Tuning the lattice parameter c of InCuO2 (R-3m) by share of In replaced by Sc

At which share of In replaced by Sc does InCuO2 (R-3m) have a lattice parameter c of 17.3701 Å, within 0.0300 Å? This is determined with optPBE-vdW calculations in VASP. Runs are possible only at 0, 33.3, 66.7 and 100 %.

The first run, at 66.7 %, gives 17.4279 Å.

The result exceeds the target. A second run at 100 %, to find the direction, gives 17.2983 Å. Look at 66.7 % and 100 %. No other setting lies between them. The target of 17.3701 Å falls between their results. But both results miss the tolerance. So the search ends with 66.7 % as the closest, at 17.4279 Å. Drawing a straight line between the two results gives about 82 %.